Which of 10 sheets that contain germanium has an electron affinity of 4.4 eV, to within 0.1 eV? The electron affinity is calculated for one candidate after another with LDA in CP2K.

Listed here is mean nearest-neighbour distance for the candidates, as found in earlier calculations.

| candidate | form | mean nearest-neighbour distance (Å) |
|---|---|---|
| Ge6Te5S | single layer | 2.601 |
| GeBi2Te4 | 2 layers | 3.000 |
| GeSn2Se6 | single layer | 2.606 |
| GeC | 3 layers | 1.830 |
| Ge4TeSe3 | single layer | 2.535 |
| Ge2Sb2S5 | single layer | 2.640 |
| TiGeO3 | single layer | 1.907 |
| Ge3Sb2O9 | single layer | 1.757 |
| GeBiSbTe4 | single layer | 2.975 |
| Ge8Te5Se3 | single layer | 2.605 |

For sheets that contain germanium, earlier results indicate that electron affinity is mostly larger where mean nearest-neighbour distance is larger. The search uses this to pick candidates.

1. The search begins with TiGeO3, which gives 4.1 eV.
2. The value lies below the target. A candidate with a larger mean nearest-neighbour distance is needed. Ge4TeSe3, at 2.535 Å, gives 3.5 eV.
3. This moved away from the target. Clearly mean nearest-neighbour distance is not the only factor, as Ge4TeSe3 shows, and the search continues. Since the result is too low, GeBi2Te4 is chosen next for its larger mean nearest-neighbour distance of 3.000 Å, and it gives 4.4 eV.

At 4.4 eV, GeBi2Te4 lies within the tolerance, so the search ends after three runs.